Screening point defects in crystals that contain indium for a target change in volume per atom

The search covers 11 point defects in crystals that contain indium for a change in volume per atom of -2.24 %, within 0.06 %. Each candidate is run separately with GFN1-xTB in tblite 0.8.0. The table lists the distance to the site's neighbours of each candidate, as known from earlier calculations.

| candidate | crystal structure | defect | mean distance to neighbours (Å) |
|---|---|---|---|
| In5AsP4 | R3m | 8.33% S | 2.6027 |
| Ga2InAs2P | P3m1 | 5.56% Si | 2.3132 |
| Ga5In2P7 | R3m | 20% Zn | 2.5023 |
| In5As2P3 | R3m | Sb-doped, cell of 30 atoms | 2.7848 |
| GaIn5P6 | P3m1 | 6.67% Sn | 2.5206 |
| AlGaInAs3 | P3m1 | Cd-doped, cell of 24 atoms | 2.6550 |
| In2AsP | R3m | Si-doped, cell of 28 atoms | 2.2862 |
| In3As2P | I-4m2 | 6.67% Pb, −1.5% biaxial strain in the (001) plane | 2.7409 |
| In3AsP2 | Pmm2 | S-doped, cell of 24 atoms | 2.6090 |
| Al2Ga2InAs5 | R3m | Si-doped, cell of 30 atoms | 2.3559 |
| Al2InP3 | P3m1 | Zn-doped, cell of 24 atoms | 2.5590 |

For point defects in crystals that contain indium, earlier results suggest that the change in volume per atom is mostly larger where the distance to the site's neighbours is larger, so the choice follows the distance to the site's neighbours.

1. Starting with In3As2P with 6.67% Pb, the calculated change in volume per atom is 1.34 %.
2. This is too high. The next candidate should have a smaller distance to the site's neighbours. Ga2InAs2P with 5.56% Si, at 2.3132 Å, gives 0.06 %.
3. The result is too high. Next comes Si-doped In2AsP, whose distance to the site's neighbours is smaller (2.2862 Å). It gives -2.20 %.

With this result the search has found its crystal, after three runs.